Locating a target value of electronic permittivity among crystals of space group Cmmm that contain oxygen

We sought, among 14 crystals of space group Cmmm that contain oxygen, a crystal with an electronic permittivity of 6.501, within 0.100. The electronic permittivity was calculated for one candidate at a time with PBEsol in Quantum ESPRESSO 7.5.

Each candidate's band gap is already known from earlier calculations, and the values are tabulated as follows.

```
candidate	band gap (eV)
ZrSiGe2O8	2.171
HfSnO4	2.311
ZrGe3O8	1.870
Ca3CdO4	2.648
HfTi3O8	1.984
Mg5ZnO6	2.780
ZrHfO4	3.661
Si3GeO8	3.874
BiSbO4	0.846
HfTiO4	2.154
ZrHf2TiO8	2.620
HfGe3O8	1.853
ZrSnO4	2.115
Si3SnO8	3.369
```

Earlier results for crystals of space group Cmmm that contain oxygen show that those with a larger band gap mostly have a lower electronic permittivity, and this trend was used to guide the choice of candidates. The first calculation, for HfSnO4, yields an electronic permittivity of 4.486. As the result falls short of the target, we turned to BiSbO4, whose band gap is smaller (0.846 eV). The calculated value is 6.491. Its value matches the target of 6.501 within the tolerance, so this is the crystal being looked for.